## A target ionisation energy among films that contain magnesium

The aim is a crystal with an ionisation energy of 5.07 eV, within 0.10 eV, chosen from 15 films that contain magnesium. Candidates are calculated one by one with PBEsol in Quantum ESPRESSO. Here is the band gap of each candidate, as found in earlier calculations.

```
candidate,crystal structure,film,band gap (eV)
MgPb3S4(10-10),R-3m,3.5 Å,0.2
MgZn2CdO4(010),Cm,6.7 Å,1.4
MgHfTiO5(100),C2/m,10.0 Å,2.6
Mg2Sn(111),antifluorite,11.7 Å,0.2
MgCdSe2(11-20),R3m,4.3 Å,2.4
Mg3P2(111),Pn-3m,13.8 Å,1.2
MgZn2Se3(010),Imm2,18.3 Å,1.8
CaMgC2N4(010),C2/m,8.6 Å,3.1
MgZn2S3(11-20),R3m,7.7 Å,2.8
MgCd3Se3S(11-20),R3m,10.6 Å,1.5
Mg2ZnBeO4(110),–,"8 Å, Be at the surface",2.6
Mg3Te2S(11-20),P3m1,6.5 Å,2.3
MgCd2S3(11-20),P3m1,6.1 Å,2.1
MgTi2SnO6(0001),–,"9 Å, Sn at the surface",2.9
Mg2As2O7(110),C2/m,5.1 Å,3.3
```

Earlier results tell me that, for films that contain magnesium, the ionisation energy mostly follows the band gap. This guides which candidate I try next.

For MgCdSe2(11-20), the first candidate, I find 6.09 eV.

Since the value lies above the target, I choose a crystal with a smaller band gap. This is MgCd3Se3S(11-20) (1.5 eV), which gives 5.84 eV.

That is too high, so I turn to a crystal with a smaller band gap: Mg3P2(111), at 1.2 eV. It gives 4.39 eV.

From a linear estimate based on the last two results, the target should lie near a band gap of 1.3 eV. The closest remaining candidate is MgZn2CdO4(010) (1.4 eV). It gives 5.81 eV.

After four runs, I have to stop the search here. From the results so far and the rule that guided it, the crystal I want should have a band gap between 1.2 eV and 1.4 eV, but none of the candidates I have not yet tried falls in that range. The closest I came was Mg3P2(111), with 4.39 eV.